We calculate the mean nearest-neighbour distance of MgCdSiGeO6 (R3) with r2SCAN in VASP 6.6.1 at several values of the biaxial strain in the (0001) plane, and stop when it reaches 1.873 Å within 0.003 Å. At present the workflow accepts just the settings -3, -1.5, 0, +1.5 and +3 %.

Our first run uses +3 % and returns 1.901 Å. The current value is too high, and stretching a crystal usually moves its atoms apart. The next run therefore uses 0 % and returns 1.872 Å.

This lies within the tolerance, and the search closes after two runs. By interpolation, the setting for exactly 1.873 Å is about +0.10 %.